Search over pressure for ZnCdSeS (P3m1), target mean nearest-neighbour distance 2.3839 Å within 0.0020 Å, using PET-OMAD-S in UPET. The settings are limited to 0, 1, 2 and 4 GPa.

Run 1, at 0 GPa, gives 2.4310 Å.

Value too high. Because pressure usually brings the atoms closer together, the search moves to 1 GPa. Result: 2.4182 Å.

The last two points, joined by a straight line, give about 3.7 GPa. Closest available is 4 GPa, giving 2.3847 Å.

This is within tolerance, and the search ends after three runs.